Selection by formation energy among crystals of space group I4mm

The 10 crystals of space group I4mm are searched for a formation energy of −1.11 eV/atom, within 0.10 eV/atom, by calculating one candidate at a time with PBE+D3(BJ) in VASP. Earlier calculations give the following values of volume per atom for the candidates:

| candidate | volume per atom (Å³) |
|---|---|
| ZrGePb2O6 | 12.836 |
| Ca3TaAsO7 | 13.669 |
| Ca3TaPO7 | 13.256 |
| Ca3AsPO7 | 11.957 |
| Bi4Br3ClO4 | 20.410 |
| HgPtSb3 | 22.954 |
| Mg3PbO4 | 16.403 |
| CdPtSb3 | 22.813 |
| ZnPb3O4 | 19.033 |
| ZnPtSb3 | 21.307 |

For crystals of space group I4mm, earlier results link a larger volume per atom mostly to a higher formation energy. The search uses this to choose candidates.

For HgPtSb3, the first candidate, the formation energy is 0.10 eV/atom.

Too high. Next is ZnPb3O4, whose volume per atom is smaller at 19.033 Å³, giving −1.11 eV/atom.

The value falls inside the tolerance, so the search stops with this crystal.